Finding the share of O replaced by S that gives Zr2HfTiO8 (C222) a chosen volume per atom

Which share of O replaced by S gives Zr2HfTiO8 (C222) a volume per atom of 13.210 Å³, within 0.500 Å³? To find out, we calculate the volume per atom with r2SCAN in VASP at several settings. The choice is restricted to 0, 25, 50, 75 and 100 %, since these are the only settings at which a run can be made.

The first run, at 75 %, gives 22.039 Å³.

The value is too high, but from one run we cannot tell the direction. So we try 50 %, which gives 18.161 Å³.

Drawing a straight line through the last two results, we expect the target at roughly 18 %. We run at 25 %, the closest available setting, and obtain 16.571 Å³.

The result has moved towards the target without reaching it, so we go further, to 0 %, and find 13.500 Å³.

That is close enough to the target of 13.210 Å³, so we stop.